C-axis lattice thermal conductivity at 300 K screening across crystals of space group P-4m2

Among 13 crystals of space group P-4m2, a crystal with a c-axis lattice thermal conductivity at 300 K of 59.85 W/(m K) ± 1.00 W/(m K) is sought. Candidates are calculated one by one with PBEsol in VASP. For each candidate, the transverse speed of sound from earlier calculations is as follows.

```
candidate,transverse speed of sound (km/s)
Cd2TeS,1.65
Ga2SbP,2.78
Cd2SeS,1.76
GaAlSb2,2.48
Al4AsP3,4.03
ZnCdSe2,1.93
ZnCdTe2,1.76
YScN2,2.90
MgCdS2,2.25
Zn2TeSe,2.12
MgHgSe2,1.58
Si3Ge,4.34
Al2SbP,3.20
```

For crystals of space group P-4m2, earlier results indicate that the c-axis lattice thermal conductivity at 300 K is mostly higher when the transverse speed of sound is higher. This is used to select candidates.

The search begins with Cd2TeS, for which the calculated c-axis lattice thermal conductivity at 300 K is 3.78 W/(m K). The result is too low. Si3Ge, with a higher transverse speed of sound of 4.34 km/s, follows and gives 59.37 W/(m K). This meets the target within the tolerance, and the search among the crystals ends here.